Candidates are taken from 8 crystals of four elements and calculated one by one with PySCF 2.15.1 at the PW91 level, until one has an effective electron mass within 0.01 mₑ of 0.11 mₑ. Before the property calculations, each structure was relaxed with PBEsol.

The band gap of each candidate is known from earlier calculations:

| candidate | band gap (eV) |
|---|---|
| Tl2SnPbI6 (P4/mmm) | 0.5 |
| GePbSeS (Pmc2_1) | 0.8 |
| Cs2SnPbI6 (P4/mmm) | 0.6 |
| ScAl2GaO6 (R3) | 4.7 |
| YAl2GaN4 (P-42m) | 1.9 |
| ScAl2GaN4 (P-42m) | 3.0 |
| ZnCdSi2O6 (R3) | 3.0 |
| CdSiCS (P3m1) | 0.7 |

Earlier results for crystals of four elements show that those with a larger band gap mostly have a larger effective electron mass. This guides the choice of candidates.

For YAl2GaN4, the first candidate, the calculation gives 0.24 mₑ. Too high. Next candidate with a smaller band gap: Tl2SnPbI6 (0.5 eV), result 0.09 mₑ. Fitting a straight line to the last two points gives a band gap of about 0.7 eV. CdSiCS, at 0.7 eV, is the nearest match left. It yields 0.31 mₑ. This is too high, so a crystal with a smaller band gap is next: Cs2SnPbI6, with 0.6 eV. It gives 0.11 mₑ. This is the crystal being searched for, and the search ends.